This search goes through 13 crystals that contain barium to find a band gap of 4.5 eV, within 0.1 eV. We calculate the band gap with SCAN in VASP for one crystal at a time. The crystal structures come from an earlier relaxation with PBE. For every candidate, we already know the mean atomic mass, listed here:

| candidate | mean atomic mass (u) |
|---|---|
| BaTiAl2O6 (P4/mmm) | 34 |
| BaSrTi2O6 (Cm) | 42 |
| BaTiTe2H2 (Pmm2) | 74 |
| Ba2ZrSnO6 (P4/mmm) | 58 |
| BaSrLi8B4O12 (Cmmm) | 20 |
| BaSr2Hf4PbO12 (I4/mmm) | 71 |
| Ba2ScBiO6 (P4/mmm) | 62 |
| Ba2Pd4As3P (P4mm) | 96 |
| Ba2SrZr3O9 (P4/mmm) | 52 |
| Ba2TaBiO6 (P4/mmm) | 76 |
| Ba2Tl2CuO6 (I4/mmm) | 77 |
| Ba2NbRuO6 (Fm-3m) | 56 |
| Ba3Zr2O7 (I4/mmm) | 59 |

Among crystals that contain barium, a higher mean atomic mass mostly goes with a smaller band gap, as earlier results show. The search uses this to choose its candidates.

Starting with BaTiAl2O6, we find a band gap of 0.6 eV. Too low, so we pick a crystal with a lower mean atomic mass, namely BaSrLi8B4O12 at 20 u. It yields 4.5 eV. This crystal is therefore the one the search looks for.